**Finding a crystal with a wanted maximum zone-centre phonon frequency without LO shift among crystals that contain selenium**

Which of 9 crystals that contain selenium has a maximum zone-centre phonon frequency without LO shift of 356 cm⁻¹, within 8 cm⁻¹? To find out, I calculated the maximum zone-centre phonon frequency without LO shift of the candidates one at a time with PBE in VASP.

Each candidate's mean atomic mass, known in advance, is given below:

<table>
<tr><th>candidate</th><th>mean atomic mass (u)</th></tr>
<tr><td>Sn2SeS (Pmmn)</td><td>87</td></tr>
<tr><td>Cd2SeS (P6_3mc)</td><td>84</td></tr>
<tr><td>HgAl2Se4 (spinel)</td><td>81</td></tr>
<tr><td>CdHg2Te2Se (P3m1)</td><td>141</td></tr>
<tr><td>Zn3Cd2SeS4 (R3m)</td><td>63</td></tr>
<tr><td>La2Se2S (P-6m2)</td><td>94</td></tr>
<tr><td>Li4PbSe2I2 (P4/mmm)</td><td>72</td></tr>
<tr><td>Hg2TeSe (P3m1)</td><td>152</td></tr>
<tr><td>Zn6Se5S (Cm)</td><td>68</td></tr>
</table>

Among crystals that contain selenium, a higher mean atomic mass has mostly gone together with a lower maximum zone-centre phonon frequency without LO shift in earlier results, and this guided the search.

For Li4PbSe2I2, the first candidate, the result was 406 cm⁻¹. This value is too high. A higher mean atomic mass was called for, so I chose Sn2SeS, at 87 u, which gave 174 cm⁻¹. A straight line through the last two results puts the target at a mean atomic mass of about 75 u. Of the candidates left, HgAl2Se4 comes nearest, at 81 u, and it gave 356 cm⁻¹. This is the crystal sought. The search took three runs in total.